Which thickness of a film with (111) faces yields the wanted band gap in Rb2Se (antifluorite)

At what thickness of a film with (111) faces does the band gap of Rb2Se (antifluorite) reach 1.690 eV, within 0.006 eV? Calculations with PBE in GPAW answer this. The choice of setting is limited to 4.6, 9.2, 13.8 and 18.4 Å.

The first run, at 4.6 Å, gives 1.596 eV. The value from the first run is too low. That run used an extreme setting, so every remaining setting lies on one side. We try 13.8 Å next and get 1.708 eV. The runs at 4.6 Å and 13.8 Å lie on either side of the target. A run at 9.2 Å, between them, gives 1.691 eV. This meets the target, 1.690 eV, within the tolerance. The search took three runs.